I wanted to find the biaxial strain in the (0001) plane at which the mean nearest-neighbour distance of FeRuBi2O6 (R3) reaches 2.053 Å, within 0.002 Å, using PBEsol calculations in VASP. My runs are restricted to a fixed set of settings, namely -2, -1, 0, +1 and +2 %.

Starting point: +2 %, result 2.089 Å. So far the result is too high. It is known that stretching a crystal usually moves its atoms apart. On that basis I continued with +1 %, which gave 2.078 Å.

A straight line through the last two runs reaches the target at about -1.3 %. The nearest available setting is -1 %, which gave 2.061 Å. From a straight line through the last two runs I expected the target near -1.9 %. The run at -2 %, the nearest setting, gave 2.054 Å. The result lies within the tolerance of the target, so no further runs are needed.